Here I try to find, out of 8 crystals that contain thallium, one whose elastic constant C12 is 38.81 GPa within 0.60 GPa. Each candidate is calculated separately with PBEsol in CP2K 2026.2.

Earlier calculations provide the formation energy for each candidate, as follows.

```
candidate  structure  formation energy (eV/atom)
YTlSe2          R-3m                     -1.3753
LuTlSe2         R-3m                     -1.3052
ScTlSe2         R-3m                     -1.2562
InTlSeS          R3m                     -0.5137
LaTlSe2         R-3m                     -1.3737
GaTlAsP          R3m                     -0.0645
HfAlTlP2       P-4m2                     -0.2474
HfAlTlBi2      P-4m2                      0.1522
```

I chose candidates with this in mind: among crystals that contain thallium, earlier results show that the elastic constant C12 is mostly higher where the formation energy is higher. I start with YTlSe2, whose elastic constant C12 comes out at 22.62 GPa. Since the value is below the target, I choose GaTlAsP, whose formation energy is higher at -0.0645 eV/atom. Its result is 38.43 GPa. So this crystal is the one I was looking for, found after two runs.